For NaBr (rock salt), the task is to find the biaxial strain in the (001) plane at which the band gap comes to 5.206 eV, give or take 0.008 eV. The runs were done with HSE06@PBE in GPAW. Before these calculations, the structures were relaxed with PBE, which is a different method from the one used for the values here. Since the calculations can only be done at -1.2, 0, +1.2 and +2.4 %, the question really comes down to which of these settings gets closest.

The first run, at 0 %, gives 5.168 eV. That is too low, and one run alone does not tell which way to go, so the second run is at +1.2 %. It gives 5.108 eV. A straight line through the last two runs reaches the target at about −0.8 %. The nearest setting available is −1.2 %, which gives 5.211 eV. This result is within the tolerance, which ends the search.